### Adjustment of strain along [11-20] under uniaxial stress to reach a chosen volume per atom for MgCdS2 (P3m1)

For MgCdS2 (P3m1), the strain along [11-20] under uniaxial stress is sought at which the volume per atom comes to 24.817 Å³, with a tolerance of 0.010 Å³. Each run uses PET-OMat-S as implemented in UPET. The available runs are restricted to the settings 0, +1.5, +3 and +4.5 %.

The first run, at 0 %, gives 24.614 Å³. As the current value is too low and stretching a crystal usually gives it more volume, the search moves to +3 %. The result there is 24.814 Å³. At +3 % the result is 24.814 Å³, which meets the target of 24.817 Å³. The search took two runs.